For W3MoTe8 (Imm2), the mean nearest-neighbour distance is to be brought to 2.725 Å, within 0.001 Å, by varying the strain along [001] under uniaxial stress. Calculations with rev-vdW-DF2 in VASP supply the values. Only the settings -2.25, -1.5, -0.75 and 0 % can be computed.

Starting at 0 %, the calculation returns 2.735 Å. It is established that stretching a crystal usually moves its atoms apart. With the value so far too high, the search continues at -1.5 %. The result is 2.725 Å. The target was 2.725 Å. This result is within the tolerance, so no further run is needed.